**How the minimum direct gap of GaAl3As4 (P-43m) responds to biaxial strain in the (111) plane**

The aim is to find the biaxial strain in the (111) plane at which the minimum direct gap of GaAl3As4 (P-43m) reaches 0.49 eV, within 0.03 eV. Calculations with PBE in VASP answer this. Only the settings 0, +1.5, +3 and +4.5 % were available for the runs.

Run one is at 0 %, with a result of 1.15 eV. Since the first setting lies at one end of the range, a result that is too high leaves only one side open. The search moves to +3 %. This run gives 0.69 eV.

By a linear estimate, the target lies at roughly +4.3 %. The run is made at +4.5 %, the nearest available setting. It returns 0.50 eV. The tolerance is met, and the search stops after three runs.